Screening crystals that contain gallium by band gap

Goal of this workflow: among 9 crystals that contain gallium, find one whose band gap is within 0.08 eV of 0.35 eV. The candidates are calculated one at a time in Quantum ESPRESSO 7.5 at the AM05 level. Structure relaxation was done in an earlier step, using PBEsol. The table below lists the mean atomic mass of each candidate, which is already known.

```json
[
  {"candidate": "Sc2GaIn2N5 (R3m)", "mean atomic mass (u)": 45.93},
  {"candidate": "AgGaS2 (I-42d)", "mean atomic mass (u)": 60.43},
  {"candidate": "Ga2SbAs (P-4m2)", "mean atomic mass (u)": 84.03},
  {"candidate": "GaInAsP (Cm)", "mean atomic mass (u)": 72.61},
  {"candidate": "GaAlN2 (R-3m)", "mean atomic mass (u)": 31.18},
  {"candidate": "GaFeCo2 (Heusler)", "mean atomic mass (u)": 60.86},
  {"candidate": "AlGaPN (P3m1)", "mean atomic mass (u)": 35.42},
  {"candidate": "Sc2GaInO6 (R3)", "mean atomic mass (u)": 37.04},
  {"candidate": "Ga2In5Sb7 (R3m)", "mean atomic mass (u)": 111.85}
]
```

Among crystals that contain gallium, a higher mean atomic mass has mostly gone with a smaller band gap in earlier results, and the search uses this to choose candidates.

1. To begin, we calculate Ga2SbAs and obtain 0.00 eV.
2. Too low, so we pick a candidate with a lower mean atomic mass. GaInAsP has 72.61 u and gives 0.35 eV.

That matches 0.35 eV within the tolerance, so this crystal is the one, found after two runs.